Finding the pressure that gives Sb4Te5Se (Cm) a chosen lattice parameter a

The question here is at which pressure the lattice parameter a of Sb4Te5Se (Cm) reaches 14.9699 Å, within 0.0200 Å. We answer it with calculations using rev-vdW-DF2 in Quantum ESPRESSO 7.5. Calculations are available only at the following settings: 0, 1, 2, 3 and 4 GPa.

At 0 GPa, the first run gives 15.2877 Å. The value so far is too high. Since pressure usually shortens the lattice parameters, the next run moves to 2 GPa, which gives 15.0568 Å. A straight line through the two latest points meets the target at roughly 2.8 GPa, so the next run is at the nearest available setting, 3 GPa. It yields 14.9739 Å. The result lies within the tolerance, and no further runs are needed.